YScAl2O6 (P-3m1): biaxial strain in the (0001) plane required for a given band gap

The biaxial strain in the (0001) plane is sought at which the band gap of YScAl2O6 (P-3m1) comes to 4.02 eV, within 0.01 eV. The band gap is calculated with PBE in VASP. Restriction: the setting is limited to -3, -2, -1 and 0 %.

First run, at −2 %: 3.97 eV. The value is too low. One run does not give the direction, so a second run follows at −3 %: 4.02 eV. The target is 4.02 eV, and this result is within the tolerance. Total: two runs.